Finding the strain along [001] under uniaxial stress for a set volume per atom in ZrMoO4 (P2_1)

The search varies the strain along [001] under uniaxial stress until the volume per atom of ZrMoO4 (P2_1) matches 10.892 Å³ within 0.008 Å³, using PET-OMAD-S in UPET. Runs are possible at 0, +1.5, +3 and +4.5 % only.

Starting at 0 %, the calculation gives 10.813 Å³. The current value is too low. It is known that stretching a crystal usually gives it more volume. This points the search to +1.5 %, and the run there gives 10.889 Å³. This lies within the tolerance, so the search stops here.